## MoS2 (P6_3/mmc): setting minimum direct gap by strain along [1-100] under uniaxial stress

MoS2 (P6_3/mmc): the strain along [1-100] under uniaxial stress that gives a minimum direct gap of 1.780 eV within 0.006 eV is sought. Each run uses rev-vdW-DF2 in Quantum ESPRESSO. We can compute at -3, -2, -1 and 0 %, and at no setting in between.

The starting run, at 0 %, yields 1.667 eV. Run one sat at the edge of the available settings and came out too low. With one side left to search, -1 % is next. Result: 1.710 eV. A straight line through the last two runs reaches the target near -2.6 %. Nearest available setting -3 % gives 1.779 eV. That meets the target of 1.780 eV within tolerance. Search closed after three runs.

All runs described above are listed below in the order they were made.

| strain (%) | minimum direct gap (eV) |
|---|---|
| 0 | 1.667 |
| -1 | 1.710 |
| -3 | 1.779 |